Which of 10 crystals of space group Amm2 has an effective electron mass of 0.19 mₑ, within 0.03 mₑ, is settled here by calculating the candidates one after another with LDA in CP2K. The table below lists the minimum direct gap of each candidate, taken from earlier calculations.

\begin{tabular}{lr}
\hline
candidate & minimum direct gap (eV) \\
\hline
ZrTiPb2O6 & 2.07 \\
Al2GaB3N6 & 2.09 \\
Zn3HgTe4 & 0.66 \\
In4SiSnO10 & 1.57 \\
AlB5P3N3 & 0.41 \\
KYSn2O6 & 2.33 \\
GeSnO3 & 2.76 \\
Y3BiSe2O4 & 1.99 \\
In2IBr & 0.86 \\
La2I3Br3 & 1.70 \\
\hline
\end{tabular}

The choice of the next candidate draws on earlier results for crystals of space group Amm2: there, a larger minimum direct gap mostly accompanies a larger effective electron mass. The first candidate is La2I3Br3, with an effective electron mass of 0.89 mₑ. Too high a result points to a smaller minimum direct gap, and Zn3HgTe4, at 0.66 eV, is calculated next, yielding 0.06 mₑ. From a straight line through the last two points, a minimum direct gap of about 0.82 eV should meet the target. The nearest candidate left is In2IBr, at 0.86 eV, giving 0.18 mₑ. Here the tolerance is met, and this crystal is the one that was looked for.